Choosing the strain along [1-100] under uniaxial stress that gives Fe3Se2S (P-6m2) a target net spin moment per atom

At which strain along [1-100] under uniaxial stress does Fe3Se2S (P-6m2) reach a net spin moment per atom of 1.108 μB, within 0.009 μB? This is answered with PBE calculations in VASP. Only the settings -2.4, -1.6, -0.8 and 0 % are available for calculation.

At 0 %, the first run yields 1.131 μB. A value that is too high at the end of the range leaves only one direction open. This was the case for the first run. The next run used −0.8 %. The calculation gave 1.108 μB. This result matches the target of 1.108 μB within the tolerance. The search ends here, after two runs.